**Tuning the longitudinal speed of sound of ZnTe (zinc blende) by share of Zn replaced by Hg**

To find the share of Zn replaced by Hg at which the longitudinal speed of sound of ZnTe (zinc blende) comes to 2.7 km/s within 0.1 km/s, we ran PBEsol calculations in Quantum ESPRESSO. Calculations could be set up at 0, 25, 50, 75 and 100 % and at no other settings.

We started at 75 %, which gave 3.0 km/s.

Because the value was too high and one run gave no direction, we made a second run at 50 %. It came out at 3.2 km/s.

The step had gone in the wrong direction, so we tried 100 % on the other side. The result was 2.8 km/s.

This was within the tolerance, so the search ended after three runs.